### Finding a crystal with a wanted mean nearest-neighbour distance among crystals that contain nitrogen

Sought: a crystal among 12 crystals that contain nitrogen with a mean nearest-neighbour distance of 1.7108 Å, to within 0.0300 Å. Calculations use rVV10 in the unnamed code, one candidate after another.

The known mean atomic masses of the candidates are listed below.

| candidate | mean atomic mass (u) |
|---|---|
| Na2C2SN2O (Pm) | 18 |
| Al2B2SbN3 (P-6m2) | 30 |
| H4CN2O (P2_12_12) | 8 |
| ZnH10C10N2F4 (P2_1/c) | 11 |
| VBN2 (P-6m2) | 22 |
| InB2N3 (R32) | 30 |
| InBN2 (Pmma) | 38 |
| AgCNO (Pm) | 37 |
| AlGa2N3 (Fmm2) | 35 |
| H3Se2C4NO (P-1) | 22 |
| H4SeCN2 (P2_12_12) | 15 |
| B2SbN (C2/m) | 39 |

Earlier results for crystals that contain nitrogen show that those with a higher mean atomic mass mostly have a larger mean nearest-neighbour distance, and this guides the choice.

AgCNO comes first. Its mean nearest-neighbour distance is 1.5000 Å. The value falls short, so the next candidate has a higher mean atomic mass: B2SbN (39 u), giving 1.7069 Å. It is therefore the crystal that was sought, and no further candidates need checking.